**Progress report: searching films with (100) faces for a given ionisation energy**

My aim is a crystal among 13 films with (100) faces with an ionisation energy of 5.944 eV, give or take 0.200 eV. I run HSE06@PBE calculations in GPAW for one candidate after another. I did not relax the structures in this step. They come from an earlier relaxation with PBEsol.

Here are the known values of the band gap for the candidates, taken from earlier calculations.

| candidate | crystal structure | film | band gap (eV) |
|---|---|---|---|
| TeSe5(100) | C2 | 21.1 Å | 0.90 |
| ZrO2(100) | – | 8 Å, O at the surface | 5.50 |
| AlGaAg2As2I2(100) | C2 | 9.2 Å | 1.17 |
| Ga3SbAs2(100) | C2 | 6.2 Å | 0.65 |
| LiGaSeS(100) | Pmn2_1 | 7.8 Å | 3.12 |
| GaIn4P5(100) | Imm2 | 4.1 Å | 2.38 |
| GaAlP2(100) | Pmn2_1 | 7.7 Å | 2.60 |
| MgSiO3(100) | C2/m | 18.5 Å | 6.42 |
| AlGaS3(100) | C2/m | 22.7 Å | 1.85 |
| SiO2(100) | Pna2_1 | 10.2 Å | 4.24 |
| ZrGeO4(100) | Cmmm | 6.5 Å | 3.40 |
| HfSnO4(100) | Cmmm | 13.6 Å | 3.15 |
| SnO2(100) | P4_2/mnm | 4.8 Å | 3.26 |

I used a trend from earlier results for films with (100) faces. Those with a larger band gap mostly also have a higher ionisation energy.

The first candidate is MgSiO3(100), with an ionisation energy of 9.097 eV.

Since the result is too high, I moved to LiGaSeS(100), whose band gap is smaller at 3.12 eV. The result is 6.601 eV.

A straight line through the last two results puts the target at a band gap of about 2.25 eV. Of the remaining candidates, GaIn4P5(100) comes nearest (2.38 eV), and it gives 5.837 eV.

With this result, I have found the crystal I was looking for, after three runs.